Sought: the pressure that gives KLiI2O8 (R-3m) a minimum direct gap of 4.146 eV, within 0.030 eV. All runs were made with GLLB-SC in GPAW 26.7.0. Prior to these calculations, all structures were relaxed with PBEsol. No settings other than 0, 2.5, 5 and 7.5 GPa were considered in the calculations.

The value obtained in the first run, at 0 GPa, is 4.839 eV. The extreme setting used first gave too high a value. Consequently, only the settings on one side were left to be tried, and the run with 5 GPa followed, yielding 4.298 eV. A straight line through the last two runs reaches the target at about 6.4 GPa. The nearest available setting is 7.5 GPa, which gives 4.149 eV. The deviation from the target is within the tolerance. The search was therefore closed.

For reference, all runs are collected below in the order in which they were performed.

```
pressure (GPa)  minimum direct gap (eV)
0                                 4.839
5                                 4.298
7.5                               4.149
```